# Screening crystals that contain copper for a chosen elastic constant C12

The aim was to find, among 15 crystals that contain copper, one whose elastic constant C12 is 109.8 GPa to within 3.0 GPa. I used PBEsol in VASP and calculated one candidate at a time.

Earlier calculations give the formation energy of all candidates, as listed below.

```
candidate      structure  formation energy (eV/atom)
InCu4Ag            F-43m                      0.0038
Ga2InCu           P4/mmm                      0.1220
CuAgGe2            P-3m1                      0.1073
NbCu              P4/mmm                      0.0899
CuCl         zinc blende                     −0.4162
CuAg                P3m1                      0.1024
Nb2Cu             P4/mmm                      0.6620
Al3CuP2Se2         P-4m2                     −0.5839
CuIr2W            P4/mmm                     −0.1104
CuRu3             P4/mmm                      0.2405
In3NiCu             P3m1                     −0.1052
CuPdSn2            P-3m1                     −0.3120
Be2InCuS4          I-42m                     −0.7574
Zr3Al3Cu2Pt        P-62m                     −0.6641
AlCu2Mo3          P4/mmm                      0.1258
```

I relied on a trend seen in earlier results for crystals that contain copper: where the formation energy is higher, the elastic constant C12 is mostly higher as well.

The first candidate is CuAg, and its elastic constant C12 comes out as 120.4 GPa. Too high, so I looked for a lower formation energy and took InCu4Ag (0.0038 eV/atom). The result is 109.4 GPa. This is the crystal sought, with a value that matches 109.8 GPa within the tolerance.